To settle which pressure yields a lattice parameter a of 3.5420 Å for Co3Pt (Cu3Au type), within 0.0050 Å, a series of EAM calculations was run in LAMMPS 22 Jul 2025. Runs are available at 0, 5, 10, 15 and 20 GPa and at no other settings.

At 20 GPa, the opening run comes out at 3.5184 Å.
It is known that pressure usually shortens the lattice parameters. Since the value found so far is too low, the search shifts accordingly to 15 GPa, where the result is 3.5402 Å.
With that, the target of 3.5420 Å is met within the tolerance, and two runs turned out to be enough.